## The biaxial strain in the (001) plane at which LaAlO3 (cubic perovskite) reaches a given maximum zone-centre phonon frequency without LO shift

The question here is what biaxial strain in the (001) plane brings the maximum zone-centre phonon frequency without LO shift of LaAlO3 (cubic perovskite) to 668.70 cm⁻¹, within 2.00 cm⁻¹. Runs with BLYP+D4 in the unnamed code are used to find it. The data set contains runs for 0, +0.75, +1.5 and +2.25 %, and for no other settings.

Starting at 0 %, the calculation gives 654.92 cm⁻¹. The search started at one end of the available settings. That first value is too low, so the remaining candidates all lie on one side, and +1.5 % comes next. Its result is 684.73 cm⁻¹. The last two runs define a straight line that meets the target at about +0.69 %. The nearest setting available is +0.75 %, where the calculation gives 669.13 cm⁻¹. The result is within the tolerance, so the search stops here.